This section records a search among 10 crystals of three elements for one with a formation energy of -0.7436 eV/atom, within 0.0800 eV/atom. Each candidate was calculated in turn with PBEsol in GPAW. The table below gives the known mean atomic mass of every candidate.

```
candidate	structure	mean atomic mass (u)
TiMo2Si6	C222	45
Pb5Se3S2	C2/m	134
AlInSe3	R32	76
MgAg6Cl8	Fm-3m	64
Al3CoPt4	P3m1	115
K6BrCl5	Cmmm	41
ZnInSb	P4/nmm	101
Rb3FeF6	I4/mmm	43
ZnCrTe2	Pmmm	93
HfTaNi6	P-6m2	89
```

Among crystals of three elements, earlier results show that those with a higher mean atomic mass mostly have a higher formation energy. I used this to guide the choice.

A first run for K6BrCl5 gives -1.9243 eV/atom.

Since the result is too low, the next candidate has a higher mean atomic mass. I chose HfTaNi6 (89 u), which gives -0.4537 eV/atom.

A straight line through the last two results puts the target at a mean atomic mass of about 80 u. Of the remaining candidates, AlInSe3 comes closest (76 u), and it gives -0.6253 eV/atom.

A straight line through the last two results puts the target at a mean atomic mass of about 67 u. Of the remaining candidates, MgAg6Cl8 comes nearest, at 64 u. It gives -0.7214 eV/atom.

This meets the target: MgAg6Cl8 gives -0.7214 eV/atom, after four runs in all.